Strain along [001] under uniaxial stress needed for a chosen density in Ta2WCN2 (Pm)

At which strain along [001] under uniaxial stress does the density of Ta2WCN2 (Pm) reach 14.31 g/cm³, within 0.02 g/cm³? We answer this with PBEsol calculations in VASP. The available settings are 0, +1.2, +2.4 and +3.6 %. No other settings can be run.

The first run, at 0 %, gives 14.50 g/cm³. The current value is too high, and stretching a crystal usually lowers its density. We therefore try +2.4 % and get 14.34 g/cm³. The value moved toward the target but stopped short. At +3.6 %, further on, it is 14.26 g/cm³. No setting meets the target. +2.4 % and +3.6 % are neighbours, and the target of 14.31 g/cm³ lies between their results. Neither is within the tolerance. The closest is +2.4 %, with 14.34 g/cm³. A straight line between the two reaches 14.31 g/cm³ at about +2.8 %.